Which of 11 crystals of space group P2/m that contain tin has a density of 10.716 g/cm³, within 0.200 g/cm³? Density is calculated one candidate at a time with r2SCAN in VASP 6.6.1.

Candidates and their known mean atomic mass:

```
candidate    mean atomic mass (u)
Si5Sn                        43.2
Sn6Te5Se                    119.1
Mg4TiSnO8                    28.0
Mg4HfSnO8                    37.3
ZrHf3Sn4S16                  67.3
Sn3TeSe2                    106.9
CoNiAu2Sn4                  123.3
Mg4ZrSnO8                    31.1
PtSnS4                       73.7
InAu2PdSn4                  136.3
CuAu3Sn4                    141.2
```

Among crystals of space group P2/m that contain tin, a higher mean atomic mass has mostly gone with a higher density in earlier results. The choice follows this.

Sn6Te5Se first: 6.288 g/cm³. The result is too low, so CuAu3Sn4 follows, its mean atomic mass higher at 141.2 u. Result 10.686 g/cm³. That meets the target. The search ends with this crystal after two runs.